**Screening crystals of three elements for a given transverse speed of sound**

The aim is to find, among 16 crystals of three elements, a crystal whose transverse speed of sound is 0.73 km/s within 0.10 km/s. Each candidate is calculated in turn with MACE-MPA-0 in MACE.

Earlier calculations supply the mean nearest-neighbour distance for all candidates, which are listed here.

```
candidate  structure  mean nearest-neighbour distance (Å)
Li5TaSe5        C2/m                               2.5749
Ga2GeO5         C2/c                               1.8406
AlCoMo2        F-43m                               2.6264
Ta3NbC5           Cm                               2.1784
Ge2B12C           Cm                               1.6994
CoPtSi2       Pmc2_1                               2.3018
LaYSb2          R-3m                               3.1670
ZrV3N4         Pm-3m                               2.1349
Co3NiSi2          Pm                               2.3083
Sc3InO         Pm-3m                               2.4244
Fe2NiCu         P3m1                               2.5298
CoNi2Ru         Cmmm                               2.5501
GdY2N3         P-3m1                               2.4668
TbZn2Ga      Heusler                               2.8766
Zn3CdO4        P-4m2                               2.0367
ZrSi5N8         R-3m                               1.8592
```

Earlier results for crystals of three elements link mean nearest-neighbour distance and transverse speed of sound: where the mean nearest-neighbour distance is larger, the transverse speed of sound is mostly lower. This rule guides the search.

Li5TaSe5 comes first. Its transverse speed of sound is 1.93 km/s. That lies above the target. Choosing a larger mean nearest-neighbour distance leads to TbZn2Ga, at 2.8766 Å, which gives 0.78 km/s. This crystal meets the target within the tolerance, which ends the search.